The question here is which of 12 crystals of space group P4mm that contain tellurium has a volume per atom of 55.2 Å³, within 1.0 Å³. The volume per atom is calculated with PBE in VASP 6.6.1, for one candidate at a time.

The candidates are listed below together with their mean atomic mass, which is known already.

```
candidate  mean atomic mass (u)
ZnTe3O                    92.84
SiTeS                     62.58
Te2I3                    127.18
BiTe3                    147.94
Mg3Te2O                   57.35
Ga2PdTe2                 100.21
SbTe2O3                   70.83
TiSn2Te3                 111.35
Be3TeSe2                  52.10
BeTeS4                    44.14
Ga2Te2S                   85.34
ScBiTe3S                 111.47
```

Previous calculations on crystals of space group P4mm that contain tellurium indicate that the volume per atom is mostly larger where the mean atomic mass is higher. This relation, limited to crystals of space group P4mm that contain tellurium, is used to choose the next candidate. The first candidate is Te2I3, whose volume per atom comes out as 44.4 Å³. This is too low, so a crystal with a higher mean atomic mass comes next: BiTe3, whose mean atomic mass is 147.94 u. It gives 55.1 Å³. This is the crystal that was sought, and the search ends here.